## Volume per atom of Ag (fcc) as a function of share of Ag replaced by Al

For Ag (fcc), the volume per atom should be 17.39 Å³, within 0.01 Å³. Which share of Ag replaced by Al gives this? optB88-vdW calculations in CP2K are used to find out. Runs are possible only at 0, 25, 50, 75 and 100 %.

Start at 100 %. The result is 16.74 Å³. The first value was too low, and it came from an end setting. Only one direction is open. The next run uses 50 % and gives 17.40 Å³.

This meets the target. At 50 % the value is 17.40 Å³. To hit 17.39 Å³ exactly, interpolation suggests a setting of about 50.8 %.